Which of 14 point defects in crystals that contain aluminium has a substitution energy of 0.936 eV, within 0.200 eV? The substitution energy is calculated for one candidate at a time with PBE in VASP.

The table lists the change in volume per atom of each candidate as obtained in earlier calculations.

| candidate | crystal structure | defect | change in volume (%) |
|---|---|---|---|
| GaAlN2 | Pmc2_1 | Mg-doped, cell of 32 atoms | 1.46 |
| AlGa3As2N2 | P3m1 | Sn-doped, cell of 32 atoms | 2.72 |
| NbAlFe2 | Heusler | Ta-doped, cell of 32 atoms | -0.01 |
| Ti6Al16Ir7 | Fm-3m | Nb-doped, cell of 29 atoms | -0.04 |
| Al3In3Sb4P2 | P3m1 | N-doped, cell of 36 atoms | -2.49 |
| Al2CoMo | P4/mmm | Rh-doped, cell of 32 atoms | -0.55 |
| GaAlP2 | P-4m2 | In-doped, cell of 32 atoms | 1.50 |
| Al2In3P5 | R3m | Ge-doped, cell of 30 atoms | 0.86 |
| Al4In4SbAs7 | Pm | S-doped, cell of 32 atoms | 0.30 |
| LaYAl2O6 | R32 | Sc-doped, cell of 40 atoms | -0.55 |
| ScAlN2 | C2/m | Pb-doped, cell of 24 atoms | 8.01 |
| Al2GaInN4 | Pm | Mg-doped, cell of 32 atoms | 1.16 |
| YAl2N3 | P-3m1 | Ti-doped, cell of 24 atoms | 0.32 |
| CaAl2InAs | P3m1 | Si-doped, cell of 30 atoms | -0.16 |

Candidates are selected according to a trend among point defects in crystals that contain aluminium: earlier results show that a larger change in volume per atom mostly goes with a higher substitution energy. Starting with Ti-doped YAl2N3, the result is -1.032 eV. To raise the result, Sn-doped AlGa3As2N2, with a larger change in volume per atom of 2.72 %, is calculated next: 1.998 eV. From the last two results, a linear estimate gives a change in volume per atom of about 1.88 %. The closest candidate left is In-doped GaAlP2 (1.50 %), which gives 0.928 eV. This meets the target of 0.936 eV within the tolerance, so the crystal is the one looked for.